### Matching a wanted basal-plane product of resistivity and mean free path within crystals of space group I4/mmm

Among 15 crystals of space group I4/mmm, find one with a basal-plane product of resistivity and mean free path of 7.16 ×10⁻¹⁶ Ω m² (tolerance 0.60 ×10⁻¹⁶ Ω m²). Calculations: PBEsol in VASP, one candidate per run.

Earlier calculations give the volume per atom of each candidate:

```
candidate  volume per atom (Å³)
TiNb2N3                  10.128
LaNi2P2                  14.909
HfNb2N3                  10.831
Ru2Ge3                   14.306
Hf2TiCN2                 11.004
Hf2TaC3                  11.736
ZrMo2CN2                 10.732
YRu2Si2                  16.265
HfAu2                    17.859
YOs2Si2                  16.438
HfAl3                    16.780
Ag2PdH2                  10.931
Ta3Pd2                   16.391
BaIn4                    29.272
LuAg2                    19.531
```

The choice uses a trend from earlier results for crystals of space group I4/mmm: where the volume per atom is larger, the basal-plane product of resistivity and mean free path is mostly larger too. First candidate HfAl3, result 14.90 ×10⁻¹⁶ Ω m². Above the target. A smaller volume per atom is tried with ZrMo2CN2 (10.732 Å³), which gives 7.30 ×10⁻¹⁶ Ω m². That is the one, so no further candidates need to be checked.